### Finding the pressure at which K4CdAs2 (R-3m) reaches a target band gap

Target: a band gap of 0.6 eV for K4CdAs2 (R-3m), within 0.1 eV. Setting to vary: pressure. Each value is calculated with optB88-vdW in VASP. The crystal structures were relaxed beforehand with r2SCAN. The available settings are 0, 2, 4 and 6 GPa. No other values can be run.

The first run is at 4 GPa. It gives 0.9 eV. Too high. With one point the direction is unclear. A second run at 2 GPa gives 0.8 eV. Right direction, too short a step. Next run: 0 GPa. Result: 0.6 eV. This is within the tolerance. The search ends after three runs.